### Finding the share of S replaced by Se at which ZrS2 (CdI2 type) reaches a target band gap

Here the task is to tune the share of S replaced by Se until the band gap of ZrS2 (CdI2 type) is 0.77 eV, within 0.02 eV. The runs are done with rVV10 in the unnamed code. The available runs cover 0, 16.7, 50, 83.3 and 100 %, and no other settings.

At 16.7 %, the first calculation gives 0.71 eV.

The result is too low, but a single run cannot tell us which way to move. A second run at 83.3 % gives 0.33 eV.

From a straight line through the last two points, the target should lie near 6 %. The closest setting we can use is 0 %, and there the result is 0.81 eV.

None of the available settings works. The results for the neighbouring settings 0 % and 16.7 % lie on either side of 0.77 eV, each outside the tolerance. The best we can offer is 0 %, at 0.81 eV. A straight line between the two results gives about 7 % for the target.